# VZn3 (Cu3Au type): setting the transverse speed of sound with the pressure

Using PBEsol in VASP, we look for the pressure that brings the transverse speed of sound of VZn3 (Cu3Au type) to 3.12 km/s, with a tolerance of 0.01 km/s. The available settings are limited to 0, 2, 4 and 8 GPa.

We start at 2 GPa and get 3.18 km/s.

Too high so far. To see which way the value moves, we make a second run at 4 GPa, which gives 3.22 km/s.

From a straight line through the previous two runs, the estimate is about −1.0 GPa. The next run is at 0 GPa, as near to it as we can get, giving 3.12 km/s.

The result falls within the tolerance, so the search is finished after three runs.